# Adjusting the maximum atomic spin moment of V2Se3S (P3m1) by varying the biaxial strain in the (0001) plane

A search was made for the biaxial strain in the (0001) plane at which the maximum atomic spin moment of V2Se3S (P3m1) equals 0.83 μB to within 0.01 μB, using PBE+D3(BJ) as implemented in VASP 6.6.1. Calculations are available only at -2, -1, 0, +1 and +2 %, so the search is confined to these settings.

Starting at +2 %, the calculation gives 0.88 μB. With the first run placed at one end of the range of settings and its result too high, the remaining candidates all lay on one side, and the following run, at +1 %, gave 0.86 μB. A further step in the same direction, to 0 %, yields 0.83 μB. This is close enough to the target of 0.83 μB, and the search ended after three runs.

The complete series of runs, in the order in which it was carried out, is given in the following table.

```
strain (%)  max. spin moment of an atom (μB)
2                                       0.88
1                                       0.86
0                                       0.83
```